Using PET-OMAD-S in UPET, I calculate the entropy at 298 K of 10 crystals of four elements one at a time until one gives 26 J/(K·mol of atoms) within 1 J/(K·mol of atoms).

For each candidate, the mean nearest-neighbour distance is available from earlier calculations:

```
candidate	structure	mean nearest-neighbour distance (Å)
K2Li2TeS	Imma	2.8194
Sc6InSnC2	Fm-3m	2.4313
CdHgSeS	P3m1	2.5586
Ba2CuBrO2	R-3m	2.3169
Sr6BiSbN2	Fm-3m	2.7883
K4Li4TeS3	I4mm	2.7632
Y3ScNi4Bi4	P-43m	2.7211
YScInN3	P3m1	2.3080
Sr2WMoO8	I-4	1.9149
ZrHf2C2N	I4mm	2.2775
```

I chose candidates with this in mind: among crystals of four elements, earlier results show that the entropy at 298 K is mostly higher where the mean nearest-neighbour distance is larger.

K2Li2TeS comes first, and its entropy at 298 K is 35 J/(K·mol of atoms).

The result is too high. I move to a smaller mean nearest-neighbour distance and try CdHgSeS (2.5586 Å), which gives 44 J/(K·mol of atoms).

Contrary to the rule of thumb, CdHgSeS took the value further from the target. The mean nearest-neighbour distance clearly does not decide everything, and I go on. Since the value is above the target, I choose Sr2WMoO8, whose mean nearest-neighbour distance is smaller at 1.9149 Å. Its result is 24 J/(K·mol of atoms).

That is too low, so I take a crystal with a larger mean nearest-neighbour distance next: ZrHf2C2N, with 2.2775 Å. It gives 20 J/(K·mol of atoms).

The result for ZrHf2C2N moved away from the target, against the rule of thumb, so the mean nearest-neighbour distance is not all that counts. I continue the search. Since the value is below the target, I choose Sc6InSnC2, whose mean nearest-neighbour distance is larger at 2.4313 Å. Its result is 26 J/(K·mol of atoms).

This crystal meets the target of 26 J/(K·mol of atoms), which ends the search.